Finding the pressure that gives NiCu2Pt (C2/m) a chosen lattice parameter a

Calculations with PBE in the unnamed plane-wave code are used to answer one question: at which pressure does NiCu2Pt (C2/m) reach a lattice parameter a of 8.663 Å, within 0.005 Å? The choice is restricted. Runs are possible at 0, 1.5, 3 and 4.5 GPa, and not at values in between.

We start at 1.5 GPa. The result is 8.647 Å.

Here the result is too low. Since pressure usually shortens the lattice parameters, we can tell where to look rather than guess. The next run uses 0 GPa, and it yields 8.671 Å. No setting gives a result within the tolerance. The target, 8.663 Å, lies between the results for the neighbours 0 GPa and 1.5 GPa. The closer of these is 0 GPa, at 8.671 Å. If we interpolate linearly, the target would be reached at about 0.5 GPa.